The aim was to find, among 11 crystals that contain copper, one whose density is 16.369 g/cm³ to within 0.300 g/cm³, calculating candidates one after another with r2SCAN in the unnamed plane-wave code. Below, each candidate is shown with its known mean atomic mass.

```
candidate           mean atomic mass (u)
CuSi2 (I4/mcm)                      39.9
CuAuPd2 (P3m1)                     118.3
ZrCuF6 (Fm-3m)                      33.6
CuBiS2 (I-42d)                      84.2
Cu3Pd (I4/mmm)                      74.3
CuPtIrRu (P3m1)                    138.0
TaCo2Cu (P4/mmm)                    90.6
NbAlCuAg (P4mm)                     72.8
Zr2Cu (I4/mmm)                      82.0
CdCu2SiTe3Se (Cm)                   91.2
FeCu3Se2S2 (P-42m)                  58.6
```

For crystals that contain copper, earlier results show a higher density mostly where the mean atomic mass is higher, so this trend guides the search. A first calculation for Cu3Pd yields a density of 9.953 g/cm³. As this falls short of the target, we moved to CuAuPd2, a crystal with a higher mean atomic mass (118.3 u), which gives 13.220 g/cm³. Too low, so a higher mean atomic mass was needed next. CuPtIrRu, with a mean atomic mass of 138.0 u, yields 16.533 g/cm³. This is within the tolerance, so the crystal sought has been found after three runs.